## Screening crystals that contain chlorine for a wanted effective electron mass

Which of 11 crystals that contain chlorine has an effective electron mass of 1.11 mₑ, within 0.04 mₑ? The effective electron mass is calculated with PBEsol in GPAW, one candidate at a time.

From earlier calculations, the candidates have the following band gaps.

| candidate | band gap (eV) |
|---|---|
| Cs4PCl (P-6m2) | 0.298 |
| Cs2SnPbBr4Cl2 (I4/mmm) | 0.765 |
| Cs2NaScCl6 (Fm-3m) | 3.953 |
| CsK3I2Cl2 (I4/mmm) | 4.248 |
| Rb4TiPtCl12 (P-3m1) | 1.804 |
| Cs5Br4Cl (I4/m) | 4.375 |
| CsRbPb2Cl6 (P4/mmm) | 1.750 |
| CsRbCa2Cl6 (P4/mmm) | 5.141 |
| Cs2Ca2BrCl5 (Cmmm) | 5.042 |
| Cs2SnPbBr3Cl3 (Pmmm) | 0.801 |
| Cu4BrCl3 (P3m1) | 0.500 |

In earlier results for crystals that contain chlorine, band gaps and effective electron masses mostly rise together, a larger band gap going with a larger effective electron mass. This guides the choice.

1. For Cs2SnPbBr3Cl3, tried first, the effective electron mass comes out at 0.14 mₑ.
2. Too low, hence Cs2NaScCl6, with band gap 3.953 eV, which is larger. It gives 2.64 mₑ.
3. Linear estimate from the last two results: band gap about 2.024 eV. Closest remaining: Rb4TiPtCl12 at 1.804 eV, result 1.08 mₑ.

This matches 1.11 mₑ within the tolerance, so this crystal is the one looked for.